Searching crystals of three elements for a wanted mean nearest-neighbour distance

This entry searches 13 crystals of three elements for one with a mean nearest-neighbour distance of 2.86 Å, allowing 0.04 Å. I calculate candidates in turn with PBEsol, using VASP 6.6.1.

For all candidates the mean atomic mass is known in advance:

```
candidate  structure  mean atomic mass (u)
Sc2Ge2Te5      P-3m1                 97.02
GaInN2          P3m1                 53.14
Fe2NiCu         R-3m                 58.48
GaIn5N6        P-4m2                 60.66
K2AlF5        P4/mmm                 25.02
CrPbO4          Pnma                 53.87
In3Ag3Au2       Pmm2                132.75
B2SbN           P3m1                 39.35
SmScIr4        F-43m                160.70
FeCo6Pt         Cmcm                 75.57
Hg5Se2S3       I-4m2                125.71
TaNb3Al8          Cm                 56.29
Zn2InHg        F-43m                111.54
```

The choice is guided by earlier results for crystals of three elements. In these, crystals with a higher mean atomic mass mostly also have a larger mean nearest-neighbour distance.

1. The calculation for K2AlF5, the first candidate, gives 2.06 Å.
2. The result is below the target. I turn to a crystal with a higher mean atomic mass, Sc2Ge2Te5 (97.02 u), which gives 2.89 Å.

So this is the crystal that fits the target of 2.86 Å. The search ends after two runs.